Which of 11 crystals that contain vanadium has a minimum direct gap of 1.343 eV, within 0.090 eV? The minimum direct gap is calculated with HSEsol in VASP, one candidate at a time. The crystal structures were relaxed beforehand with PBE.

Known mean atomic masses of the candidates:

| candidate | structure | mean atomic mass (u) |
|---|---|---|
| TaVO5 | Pmm2 | 44.56 |
| TaVO5 | Pm | 44.56 |
| V3In3N8 | P-6 | 43.52 |
| TaVSe5 | Pmm2 | 89.54 |
| VTlC2 | R3m | 69.84 |
| Sr2VBiO6 | I4/m | 53.12 |
| MgV2O6 | C2/m | 24.69 |
| V2CdO6 | Fm-3m | 34.48 |
| TaVS5 | Pmm2 | 56.03 |
| TaNb2VO10 | Pm | 41.26 |
| VAlC2 | R3m | 25.49 |

Among crystals that contain vanadium, earlier results link a higher mean atomic mass to a smaller minimum direct gap in most cases. The search uses this. The search starts with TaVO5 (Pmm2), which gives 2.523 eV. Too high, so the search moves to a higher mean atomic mass and takes VTlC2 (69.84 u), which yields 1.085 eV. This is too low, so the next candidate has a lower mean atomic mass: TaVS5, at 56.03 u. It gives 1.288 eV. With this result, the crystal sought is found after three runs.